Calculations with PBE in VASP 6.6.1 are used to establish the share of Mg replaced by Cd that gives Mg4SiSnO8 (F-43m) a band gap of 0.615 eV, to within 0.100 eV. All crystal structures had first been relaxed with PBEsol before the values were calculated. The available settings are restricted to 0, 25, 50, 75 and 100 %.

The first run, at 0 %, gives 3.212 eV. At the outermost setting used in the first run, the value came out too high, which leaves only the settings on one side. Of these, 50 % is taken next and gives 1.407 eV. The last two runs, joined by a straight line, put the target at roughly 72 %. The run is made at 75 %, the nearest available setting, and gives 1.007 eV. On a straight line through the last two results the target lies near 99 %. This is approximated by 100 %, which gives 0.665 eV. The target of 0.615 eV is thus reached within the tolerance, and the search ends here.

The runs described above are listed below in the order in which they were carried out.

```
share replaced (%)  band gap (eV)
0                           3.212
50                          1.407
75                          1.007
100                         0.665
```